### Finding a crystal with a chosen ionisation energy among films that contain gallium

The task is to pick, from 10 films that contain gallium, a crystal whose ionisation energy is 4.844 eV, give or take 0.100 eV. Each candidate is calculated in turn with PBEsol, using Quantum ESPRESSO 7.5.

The table below lists the band gap of each candidate, known from earlier calculations.

```json
[
  {"candidate": "GaF3(10-10)", "crystal structure": "R-3c", "film": "5.7 Å", "band gap (eV)": 3.734},
  {"candidate": "AlGa3As3P(010)", "crystal structure": "Cm", "film": "9.9 Å", "band gap (eV)": 0.715},
  {"candidate": "Al4GaSb5(11-20)", "crystal structure": "R3m", "film": "8.7 Å", "band gap (eV)": 0.620},
  {"candidate": "SrLaGaO4(100)", "crystal structure": "I4mm", "film": "9.6 Å", "band gap (eV)": 2.615},
  {"candidate": "GaIn2P3(100)", "crystal structure": "Imm2", "film": "4.0 Å", "band gap (eV)": 1.737},
  {"candidate": "NbGaO4(100)", "crystal structure": "C2/m", "film": "17.9 Å", "band gap (eV)": 3.350},
  {"candidate": "AlGa4Sb5(11-20)", "crystal structure": "R3m", "film": "8.7 Å", "band gap (eV)": 0.555},
  {"candidate": "MgAlGaO4(11-20)", "crystal structure": "R3m", "film": "6.3 Å", "band gap (eV)": 2.608},
  {"candidate": "GaP(11-20)", "crystal structure": "wurtzite", "film": "3.8 Å", "band gap (eV)": 1.918},
  {"candidate": "Al2Ga4Sb3As3(11-20)", "crystal structure": "–", "film": "8 Å, Sb at the surface", "band gap (eV)": 0.432}
]
```

When we choose among the candidates, a pattern from earlier results helps. In films that contain gallium, those with a larger band gap mostly also have a higher ionisation energy.

Our first choice is Al2Ga4Sb3As3(11-20), and the calculation gives 4.522 eV.

Too low, so next comes Al4GaSb5(11-20) with a larger band gap of 0.620 eV, giving 4.818 eV.

This falls within the tolerance, so the search is complete after two runs, and this crystal is our answer.